Finding the biaxial strain in the (001) plane that gives MgF2 (rutile) a chosen band gap

The aim here is to find the biaxial strain in the (001) plane at which the band gap of MgF2 (rutile) reaches 11.899 eV, to within 0.020 eV. This was done with calculations using G0W0@LDA in ABINIT. Before these calculations, the structures were relaxed using a different method, PBEsol. Because the available runs cover just -3.6, -2.4, -1.2 and 0 %, the question can only be answered to the resolution of these settings.

Starting at 0 % gives a value of 11.767 eV. The first run used the setting at one end of the available range, and the value it gave was too low. This meant that only the settings on one side of it were left to try, so the next run used -2.4 %, which gave 11.948 eV. A linear estimate from the last two runs puts the target at roughly -1.8 %, so the next run was at -1.2 %, the closest setting available. It gives 11.861 eV. Although 11.899 eV falls between the results for the adjacent settings -2.4 % and -1.2 %, neither result is within the tolerance, so no suitable setting was found. The best available is -1.2 %, which gives 11.861 eV. A linear estimate between the two places the target at about -1.7 %.